## Which strain along [0001] under uniaxial stress gives NbSiC2 (P3m1) the volume per atom we want?

I want the volume per atom of NbSiC2 (P3m1) to come to 12.38 Å³, within 0.01 Å³, and I search for the strain along [0001] under uniaxial stress that achieves this with PET-MAD-S 1.6 calculations in UPET. Runs are available at -2.4, -1.2, 0, +1.2 and +2.4 % and at no other setting.

My first run, at 0 %, gives 12.23 Å³. The value so far is too low. Since stretching a crystal usually gives it more volume, I know which side to search on, and I try +1.2 % next. It gives 12.30 Å³.

A straight line through the last two runs reaches the target at about +2.6 %. The nearest setting available is +2.4 %, and it gives 12.38 Å³. Close enough: the search finishes here, after three runs in total.